# Target minimum direct gap: a search among crystals that contain selenium

Which of these 9 crystals that contain selenium has a minimum direct gap of 1.621 eV, to within 0.060 eV? We find out by calculating candidates one after another with PBEsol+D3 in GPAW. Earlier calculations give the following mean nearest-neighbour distance for each candidate.

```
candidate	structure	mean nearest-neighbour distance (Å)
MgAlGaSe4	I-4	2.4199
SiSe2	CdI2 type	2.4566
ZnCdSe2	P-4m2	2.4714
MgZn2Se3	P3m1	2.4359
Al2SeS	R3m	2.3749
InSe	C2/m	2.6576
Ga2SeS	P6_3mc	2.3966
Al4Se3S	P3m1	2.4091
Ga2TeSe	P-3m1	2.4898
```

Within crystals that contain selenium, the minimum direct gap is mostly smaller when the mean nearest-neighbour distance is larger, based on earlier results. We lean on that here.

Our first run is on Al2SeS, which gives 2.339 eV.

Above target, so on to ZnCdSe2, where the mean nearest-neighbour distance is larger (2.4714 Å). It gives 0.822 eV.

A linear estimate from the last two points lands at about 2.4206 Å for mean nearest-neighbour distance. The closest remaining candidate is MgAlGaSe4 (2.4199 Å), which gives 2.223 eV.

The straight line through the two most recent results hits the target at about 2.4420 Å in mean nearest-neighbour distance. Nearest remaining is MgZn2Se3, at 2.4359 Å, giving 1.549 eV.

That wraps up the search. Going by the results so far and the rule we used to guide it, the crystal we want should have a mean nearest-neighbour distance between 2.4199 Å and 2.4359 Å, but none of the untried candidates falls in that range. The closest result was MgZn2Se3's, at 1.549 eV.